Target: a density of 5.97 g/cm³ ± 0.10 g/cm³, sought among 12 crystals of space group I4/mmm. Each candidate is a separate PBE+D4 calculation in VASP 6.6.1. The table below gives the known mean atomic mass for every candidate.

```
candidate,mean atomic mass (u)
Ba2ZnN2,74
BaLaBi,162
Ca,40
In,115
Sr2Bi,128
Ba2CaN2,69
Ba2Bi,161
BaAg2Se2,102
Ca2Bi,96
Ba2BeN2,62
La,139
KLaBi,129
```

The choice was guided by earlier results for crystals of space group I4/mmm: where the mean atomic mass is higher, the density is mostly higher as well. Starting with Ba2BeN2, the calculated density is 5.15 g/cm³. With the result too low, the next choice is Ba2ZnN2, which has a higher mean atomic mass (74 u). The calculation gives 5.50 g/cm³. Taking the last two results as points on a straight line places the target at a mean atomic mass near 90 u. With 96 u, Ca2Bi is the nearest remaining candidate. It gives 4.91 g/cm³. The rule of thumb fails for Ca2Bi: its result is further from the target than before. Mean atomic mass therefore cannot be the only factor, and the search continues. As the result falls short of the target, the next candidate has a higher mean atomic mass. Sr2Bi (128 u) yields 5.49 g/cm³. On a linear estimate the target corresponds to a mean atomic mass of about 154 u. Among those left, Ba2Bi lies closest with 161 u. Its result is 5.97 g/cm³. That matches 5.97 g/cm³ closely enough, so the search stops after five runs.